Reaching a chosen density in TaB2 (P6/mmm) by adjusting the biaxial strain in the (0001) plane

We determine the biaxial strain in the (0001) plane at which the density of TaB2 (P6/mmm) reaches 12.38 g/cm³ within 0.02 g/cm³, using PBEsol calculations in VASP. Within this study, simulations are restricted to -0.75, 0, +0.75 and +1.5 %.

The first run, at +0.75 %, gives 12.29 g/cm³. Because stretching a crystal usually lowers its density, a result that is too low points to 0 % as the next setting. This run gives 12.39 g/cm³. Agreement with the target of 12.38 g/cm³ is within the tolerance, which concludes the search after two runs.